### Selection among crystals that contain cadmium by electronic permittivity

Which of 11 crystals that contain cadmium has an electronic permittivity of 3.39, within 0.10? The electronic permittivity is calculated with PBE in VASP, one candidate at a time.

Earlier calculations have already determined the band gap of each candidate. These values are listed here.

```
candidate,structure,band gap (eV)
Mg2ZnCdS4,I-42m,2.3
KCdF3,cubic perovskite,3.1
CdS,rock salt,0.2
Sr3CdF8,Pm-3m,4.7
RbScCdN2,P-4m2,0.4
Y2ZrCdO6,P2_1/c,2.0
CdSiO3,R-3c,2.4
Li6CdO4,P4_2/nmc,2.8
MgZnCd2S4,I-4,1.8
HfAl2CdO6,P-3m1,1.8
CsCdF3,cubic perovskite,3.2
```

For crystals that contain cadmium, earlier results suggest that a larger band gap usually comes with a lower electronic permittivity, so the choice follows that trend.

The first candidate is CdSiO3. Its electronic permittivity comes out as 4.34. Since the value exceeds the target, we turn to a crystal with a larger band gap, CsCdF3 (3.2 eV). Its result is 2.59. From a linear estimate, the target corresponds to a band gap of roughly 2.8 eV. We therefore calculate Li6CdO4, whose band gap of 2.8 eV is nearest to this, and obtain 3.44. Since this value is within the tolerance of the target, the crystal is the one sought, found after three runs.